At what pressure does the minimum direct gap of LiZnAs (half-Heusler) come to 1.26 eV, within 0.02 eV? Calculations with PBEsol+D3(BJ) in SIESTA will settle this. We should keep in mind that runs can only be made at the following settings: 0, 1.5, 3, 4.5 and 6 GPa.

A first run at 0 GPa yields 0.94 eV.

The first run used a setting at one end of the available range, and its value came out too low. Only settings on one side remain, so the next run uses 1.5 GPa. It gives 1.05 eV.

From a linear estimate based on the last two runs, the target should lie near 4.4 GPa. The run at 4.5 GPa, as close as the settings allow, gives 1.25 eV.

The value at 4.5 GPa, 1.25 eV, meets the target of 1.26 eV, so we stop after three runs.